Which of 10 crystals that contain molybdenum has a formation energy of -2.15 eV/atom, within 0.08 eV/atom? The formation energy is calculated with PBE in CP2K, one candidate at a time. Earlier calculations supply the mean nearest-neighbour distance for all candidates, which are listed here.

```
candidate,structure,mean nearest-neighbour distance (Å)
Mo3N2,R3m,2.165
TaMoO4,P-42_1m,1.993
HfTiMo2Si4,Pm,2.550
TiWMoSnS8,P-1,2.439
MoSiO4,Cmmm,1.827
WMo3N4,P-6m2,2.160
VMoC2,R-3m,2.114
VMoN2,P4/mmm,2.123
Al2Mo,I4/mmm,2.693
W3Mo2,Fmmm,2.747
```

Among crystals that contain molybdenum, a larger mean nearest-neighbour distance mostly goes with a higher formation energy, according to earlier results. The choice of candidate follows this.

1. First up is WMo3N4, with a result of -0.44 eV/atom.
2. The result is too high. Next is MoSiO4, whose mean nearest-neighbour distance is smaller at 1.827 Å, and it gives -2.11 eV/atom.

This crystal meets the target within the tolerance, which ends the search.